Finding a crystal with a set minimum direct gap among crystals that contain barium

Which of 12 crystals that contain barium has a minimum direct gap of 2.73 eV, within 0.10 eV? I calculate the minimum direct gap one candidate at a time with PBEsol+D3 in SIESTA 5.4.2.

I start from the mean nearest-neighbour distances of the candidates, which earlier calculations provide:

| candidate | structure | mean nearest-neighbour distance (Å) |
|---|---|---|
| Ba2Zn3As2O2 | I4/mmm | 2.42 |
| BaBrF | P4/nmm | 2.87 |
| Ba2BiSbO6 | Fm-3m | 2.25 |
| BaSrCl4 | P4/mmm | 3.03 |
| BaIF | P4/nmm | 2.95 |
| BaCO3 | R-3c | 1.57 |
| BaNa3LuSe4 | P-43m | 2.79 |
| BaB2S4 | Cc | 2.04 |
| Ba2GeO4 | I4/mmm | 2.15 |
| BaBr2 | Pnma | 3.23 |
| BaSnF4 | P4/nmm | 2.33 |
| BaSrO4 | Cmmm | 1.86 |

Among crystals that contain barium, a larger mean nearest-neighbour distance has mostly gone with a larger minimum direct gap in earlier results. This guides which candidate I try next.

The search begins with BaBr2, with a minimum direct gap of 4.39 eV. Above the target, so the next candidate should have a smaller mean nearest-neighbour distance. BaNa3LuSe4, at 2.79 Å, gives 2.67 eV. This crystal fits the requirement. Search complete.